The aim is to find the share of Ag replaced by Ni at which the lattice parameter c of AlAg (R-3m) reaches 12.387 Å within 0.060 Å. Each run uses SevenNet-0 in SevenNet 0.13.0. Only the settings 0, 25, 50, 75 and 100 % are available for calculation.

A first calculation at 25 % gives 12.696 Å.

Too high a value results. A second run at 75 % is made to find the direction and gives 12.037 Å.

A straight line through the last two runs reaches the target at about 48 %. The nearest available setting is 50 %, which gives 12.373 Å.

The deviation from 12.387 Å is within the tolerance. In total, the search took three runs.